The question is which of 11 crystals with the zinc-blende structure has a formation energy of -2.1010 eV/atom, within 0.0600 eV/atom. The formation energy is calculated for one candidate at a time, with r2SCAN+D3(BJ) in GPAW 26.7.0.

Before the search, the mean atomic mass is known for all candidates. Here are the values.

```
candidate  mean atomic mass (u)
MgSe                      51.64
InN                       64.41
LiCl                      21.20
GaSe                      74.35
HgI                      163.75
GaTe                      98.66
AlP                       28.98
HgF                      109.79
BeTe                      68.31
ZnO                       40.69
CuSe                      71.26
```

Earlier results for crystals with the zinc-blende structure show a pattern. Those with a higher mean atomic mass mostly have a higher formation energy. This guides our choice among them. The first crystal tried is AlP. The result is -0.7351 eV/atom. The result is too high. The search moves to a lower mean atomic mass. The next candidate is LiCl, at 21.20 u. It yields -2.0977 eV/atom. The result lies within the tolerance. So this is the crystal sought.